## Adjusting biaxial strain in the (010) plane to reach a target mean nearest-neighbour distance for ZnCd3Te2Se2 (Cmm2)

PET-OMat-S calculations in UPET are used to find the biaxial strain in the (010) plane at which ZnCd3Te2Se2 (Cmm2) has a mean nearest-neighbour distance of 2.6519 Å, to within 0.0009 Å. The available settings are -0.5, 0, +0.5 and +1 %, and no runs can be made at other values.

The first run, at 0 %, gives 2.6393 Å. The last result is too low, and stretching a crystal usually moves its atoms apart. The next run therefore uses +1 % and gives 2.6513 Å. This is within the tolerance, so the search ends.